The target here is a volume per atom of 34.4 Å³ for Bi3SbTe6 (Pm), accepted within 0.1 Å³. Runs at different values of the biaxial strain in the (001) plane are calculated with PBE+D3(BJ) in VASP until one meets it. Runs are available only at the following settings: 0, +1.5, +3 and +4.5 %.

A first run is made at 0 %. It gives 33.2 Å³. So far the value is too low. It is known that stretching a crystal usually gives it more volume, and this points to +3 % as the next setting. The run there returns 34.0 Å³.

The last two results define a straight line that reaches the target at about +4.5 %. Since the closest setting available is +4.5 %, the next run uses it and gives 34.4 Å³. That is close enough to the target of 34.4 Å³, and the search stops after three runs.